We require the biaxial strain in the (001) plane that brings the strain normal to the plane of YSc4AlN6 (P4mm) to -1.37 % (tolerance 0.20 %). Runs were made with MACE at the MACE-MPA-0 level. Runs are limited to -2, -1, +1 and +2 %, and no intermediate settings are available.

A first calculation at -2 % yields 2.94 %. Because a crystal that is stretched in a plane usually gets thinner across it, a value that is too high points towards +1 %. That setting is run next and yields -0.70 %. The last two runs, joined by a straight line, point to about +1.6 %. The run at +2 %, the nearest available, gives -1.29 %. The value falls within tolerance, which concludes the search after three runs.